Tuning the density of ZrN (rock salt) by share of Zr replaced by Sc

Target: a density of 7.357 g/cm³ ± 0.200 g/cm³ for ZrN (rock salt). Parameter varied: share of Zr replaced by Sc. Method: PBEsol, VASP 6.6.1. The available settings are limited to 0, 25, 50, 75 and 100 %, and each run uses one of these.

An initial run at 75 % returns 5.178 g/cm³.

With the result below the target and only one point available, a probe at 50 % follows and yields 5.941 g/cm³.

On a linear estimate the target lies at about 4 %. Of the settings available, 0 % is nearest. It gives 7.397 g/cm³.

The result agrees with the target of 7.357 g/cm³ to within the tolerance, so the search is complete after three runs.